## Crystals that contain antimony screened for a given elastic constant C33

An elastic constant C33 of 136.87 GPa, within 3.00 GPa, is looked for among 12 crystals that contain antimony. Candidates are calculated singly with PET-MAD-S 1.6 in UPET.

For reference, volume per atom is listed below for all candidates, taken from calculations made earlier.

```
candidate   structure  volume per atom (Å³)
K2Mg2SbP         P3m1                34.829
Ga2BSb3          P3m1                25.084
InBSbN            R3m                17.363
AlInSbAs         P3m1                28.916
AlGa4InSb6       P3m1                30.002
Al5Sb2P3          R3m                23.875
In2AuSb3        P-3m1                26.750
AlGa3Sb4        P-4m2                29.067
AlGaIn2Sb4      I-42m                32.029
InAlSb2         P-4m2                32.126
SrMg2Sb2        P-3m1                30.290
Na3Li3Sb2        P3m1                24.550
```

Earlier results for crystals that contain antimony show that those with a larger volume per atom mostly have a lower elastic constant C33. This was used to guide the choice of candidates.

A first calculation for AlGa4InSb6 yields 103.48 GPa. Too low a value is found, so the search moves to a smaller volume per atom. For Ga2BSb3, with 25.084 Å³, 136.05 GPa is obtained. This crystal is therefore the one that was sought, and the search ends after two runs.